Which of the crystals of space group I4/mmm has the wanted formation energy

The task is to find, among 15 crystals of space group I4/mmm, a crystal with a formation energy of -2.2347 eV/atom, give or take 0.1000 eV/atom. We compute the candidates one by one with HSE06 in the unnamed plane-wave code. We already have the mean nearest-neighbour distance of every candidate from earlier calculations. The table shows them.

| candidate | mean nearest-neighbour distance (Å) |
|---|---|
| NbPt2 | 2.7369 |
| Zr3C2N | 2.3130 |
| Cu8W | 2.5095 |
| Cr2Al | 2.4266 |
| Ti3C2N | 2.1255 |
| Zr2N2O | 2.0339 |
| CuPt8 | 2.7069 |
| CuAuSn | 2.6921 |
| MoGe2 | 2.6492 |
| ZrNb2CN2 | 2.1904 |
| LiPt8 | 2.6864 |
| Hf3C2N | 2.2898 |
| Ta2Ru | 2.7529 |
| La2PO2 | 2.5699 |
| Zr4CN2 | 2.2578 |

Earlier results for crystals of space group I4/mmm show that a larger mean nearest-neighbour distance mostly goes with a higher formation energy. This guides the choice.

For MoGe2, the first candidate, the formation energy is -0.1800 eV/atom. Since the result is too high, the next candidate has a smaller mean nearest-neighbour distance: Zr2N2O, at 2.0339 Å, giving -2.2653 eV/atom. This crystal fits, and the search is done after two runs.